### Adjusting biaxial strain in its plane to set the film height of GaInS2 (single layer)

Target: film height of GaInS2 (single layer) equal to 4.86 Å, tolerance 0.01 Å. Variable: biaxial strain in its plane. Method: PBEsol. Program: VASP. Runs are available only at the following settings: -3, -1.5, 0, +1.5 and +3 %.

The first run is made at 0 % and gives 4.92 Å.

This is above the target. One run does not show in which direction to move, so a second run is made at +3 %. It gives 4.81 Å.

The last two results, joined by a straight line, put the target near +1.6 %. The run is made at +1.5 %, the closest available setting, and gives 4.86 Å.

The tolerance is met. No further runs are made.

Summary of all runs, in the order carried out:

| strain (%) | height (Å) |
|---|---|
| 0 | 4.92 |
| 3 | 4.81 |
| 1.5 | 4.86 |